Calculations with RPBE in the unnamed code, one candidate at a time, are used to find which of 12 crystals of two elements has a bulk modulus of 35.9 GPa, within 5.0 GPa.

Before the search, we gather the volume per atom of each candidate from earlier calculations into a table.

\begin{tabular}{lr}
\hline
candidate & volume per atom (Å³) \\
\hline
ZrO2 (Pca2\_1) & 11.90 \\
InAs (zinc blende) & 30.60 \\
ZrO2 (P4\_2/mnm) & 13.33 \\
LaAs (NiAs type) & 31.49 \\
ZrO2 (I4\_1/amd) & 14.85 \\
LaAs (zinc blende) & 40.58 \\
LaAs (P6\_3/mmc) & 37.16 \\
SiGe (zinc blende) & 22.44 \\
BAs (zinc blende) & 14.18 \\
LaAs (rock salt) & 30.49 \\
AlAs (zinc blende) & 24.03 \\
GaAs (zinc blende) & 24.44 \\
\hline
\end{tabular}

We can be guided by a trend seen before in crystals of two elements: those with a larger volume per atom mostly have a lower bulk modulus.

We start with ZrO2 (I4_1/amd). The calculation gives 163.6 GPa. Since the value is too high, we look for a larger volume per atom. LaAs (zinc blende), at 40.58 Å³, gives 39.0 GPa. Since this crystal meets the target, the search is finished after two runs.